## Search over biaxial strain in the (001) plane for the density of TiSn2Pb3O9 (Pm)

Target: a density of 8.54 g/cm³ for TiSn2Pb3O9 (Pm), to within 0.01 g/cm³. Variable: biaxial strain in the (001) plane. Calculations: PBEsol, VASP 6.6.1. Calculations are available only at -0.8, 0, +0.8 and +1.6 %.

Run 1: 0 %, result 8.70 g/cm³.

It is known that stretching a crystal usually lowers its density. As the value so far is too high, the search continued with +1.6 %. The result was 8.54 g/cm³.

The deviation from the target 8.54 g/cm³ is within the tolerance, so the search stops here.